## Locating a crystal with a specified band gap among crystals that contain arsenic

Among 13 crystals that contain arsenic, we look for one whose band gap lies within 0.05 eV of 1.04 eV. The calculations use CP2K at the PBE level, one candidate at a time.

Below, the candidates are listed together with their mean atomic mass, which is known beforehand.

| candidate | structure | mean atomic mass (u) |
|---|---|---|
| NiAs | NiAs type | 66.81 |
| Al3InSb2As2 | Fmm2 | 73.64 |
| LaCo2As2 | I4/mmm | 81.32 |
| GaAl3As4 | P3m1 | 56.29 |
| GaIn5As4P2 | Pm | 83.79 |
| BaLi2MgAsPO8 | P3 | 29.24 |
| Al7As2P3N2 | Imm2 | 32.83 |
| Al2GaAs2P | I-4m2 | 50.75 |
| CuAsF4 | Cmmm | 35.74 |
| NiPtAs4 | P2_1/c | 92.24 |
| AlBAsN | R3m | 31.68 |
| AlFeBiAsO6 | R3 | 46.27 |
| Ga5InAs4N2 | Pm | 65.93 |

The choice of candidate is guided by earlier results for crystals that contain arsenic: in these, the mean atomic mass and band gap mostly move in opposite directions, so a higher mean atomic mass points to a smaller band gap.

The first candidate is GaIn5As4P2, with a calculated band gap of 0.00 eV. The last result is short of the target, so the search moves to Ga5InAs4N2, which has a lower mean atomic mass (65.93 u). It returns 0.00 eV. Too low. The next choice is AlFeBiAsO6, whose mean atomic mass of 46.27 u is lower, and it yields 1.07 eV. The value is close enough to 1.04 eV, so this is the crystal required.